Using HSE06+BSE in VASP 6.6.1, I compute the refractive index at 589 nm with excitons of one candidate after another among 9 crystals that contain lithium until one is at 1.70 to within 0.02. Geometries: relaxed earlier with r2SCAN, then kept fixed for these calculations. Here is the energy of the first bright exciton of each candidate, as known from earlier work:

```
candidate,structure,first bright exciton (eV)
LiAlC2O6,R-3,5.639
LiAlO2,R-3m,7.885
LiNbO3,R-3,4.537
LiAlO2,I4_1/amd,7.825
Li2O,antifluorite,6.205
LiTaO3,cubic perovskite,4.230
Li2BeSnS4,I-4,3.292
LiAlO2,I-42d,6.226
LiIO3,P6_3,4.261
```

For crystals that contain lithium, earlier results suggest that when the energy of the first bright exciton is higher, the refractive index at 589 nm with excitons is mostly lower. That guides my next pick.

1. First run: LiAlC2O6, with a refractive index at 589 nm with excitons of 1.76.
2. To bring the value down I chose Li2O, whose energy of the first bright exciton of 6.205 eV is higher. Its result is 1.81.
3. Li2O went the wrong way, contrary to the rule of thumb. Clearly the energy of the first bright exciton is not the only factor. To bring the value down I chose LiAlO2 (I-42d), whose energy of the first bright exciton of 6.226 eV is higher. Its result is 1.70.

Close enough to 1.70. This is the one.